For ZrO2 (P4_2/nmc), the goal is a volume per atom of 11.077 Å³ within 0.030 Å³, and rigid-ion Morse calculations in LAMMPS 22 Jul 2025 are used to find the share of Zr replaced by Sn that achieves it. Runs were possible at 25, 50, 75 and 100 % and at no other settings, which limits the question to these points.

The first run, at 100 %, gives 11.764 Å³. With the first run at a limit of the range and its value too high, the search could move in one direction only. It turned next to 50 %, and the result was 11.276 Å³.

A straight line through the last two runs reaches the target at about 30 %. The nearest available setting is 25 %, which gives 11.066 Å³. This lies within the tolerance, so the search ends here.